The question addressed here is what share of Cd replaced by Hg gives CdTe (zinc blende) a lattice parameter a of 6.4472 Å, to within 0.0020 Å. Each step is a calculation with LDA, carried out in VASP. The available settings are limited to 0, 25, 50, 75 and 100 %.

Starting at 100 %, the value obtained is 6.4550 Å. The first run used a setting at one end of the available range, and its value was too high. Only settings on one side therefore remain, and the next is 75 %, which gives 6.4477 Å. The result falls within the tolerance, which completes the search.